# Exercise: the volume per atom of CaFe2As2 (I4/mmm) as a function of the pressure

Using the unnamed code and PBEsol, we search for the pressure at which CaFe2As2 (I4/mmm) reaches a volume per atom of 16.03 Å³ within 0.07 Å³. Calculations are available only at the following settings: -2, -1, 0, 0.3, 0.7, 1.5, 3, 5, 7.5 and 10 GPa.

To start, we try 1.5 GPa, which gives 15.51 Å³. The value so far is too low. Because pressure lowers the volume per atom, the next setting should lie on the side this indicates, so we try 0 GPa. It gives 15.74 Å³. Fitting a straight line to the last two results puts the target at roughly −1.89 GPa. Running at −2 GPa, the nearest setting, gives 16.08 Å³. With this result inside the tolerance, the search ends after three runs.